The problem is to find the biaxial strain in the (0001) plane at which the volume per atom of NiBr2 (R-3m) reaches 23.38 Å³, within 0.04 Å³. Calculations with PBE+D3(BJ) in VASP are used to answer it. Runs may be carried out at 0, +0.8, +1.6 and +2.4 %, and at no other settings.

A first calculation at 0 % gives a value of 23.12 Å³. Because stretching a crystal usually gives it more volume, a result that is too low tells us on which side of the current setting to look. The next run uses +1.6 % and yields 23.62 Å³.

Drawing a straight line through the two most recent points, we expect the target at roughly +0.83 %. The closest setting we can use is +0.8 %. It gives 23.37 Å³. This value is close enough to 23.38 Å³, and the search is complete after three runs.